Screening of crystals that contain gallium for a target band gap

Among 10 crystals that contain gallium, one with a band gap of 2.235 eV, within 0.100 eV, was sought. The band gap was calculated for one candidate at a time with VASP at the PBE0 level. The geometries used were obtained from a preceding relaxation with PBE. The mean atomic mass was available for every candidate in advance and is tabulated below.

```
candidate   structure  mean atomic mass (u)
YGaN2           P-4m2                    47
GaInO3            R3c                    47
GaInAsP          Pmm2                    73
Al2Ga3Sb5       I-4m2                    87
Al5GaAsP5        Pmm2                    36
Al5GaN6          P31m                    24
Al3Ga2InN6       P3m1                    35
Ga3AsP2         I-4m2                    58
Ga3SbAs2         P3m1                    80
Ga2AsP           P3m1                    61
```

Earlier results for crystals that contain gallium show that those with a higher mean atomic mass mostly have a smaller band gap. This is used to guide the choice of candidates.

The first candidate was Al2Ga3Sb5, for which a band gap of 1.335 eV was obtained.

The value falls short of the target. Accordingly, GaInAsP, whose mean atomic mass is lower at 73 u, was calculated next and yielded 1.539 eV.

Drawing a straight line through the previous two results pointed to a mean atomic mass of about 25 u. Among those left, Al5GaN6 (24 u) was closest. Its result was 5.702 eV.

A linear estimate from the last two results placed the target at a mean atomic mass of about 65 u. The nearest candidate left was Ga2AsP (61 u), which gave 2.187 eV.

The target of 2.235 eV is thus met within the tolerance, and the search is concluded after four runs.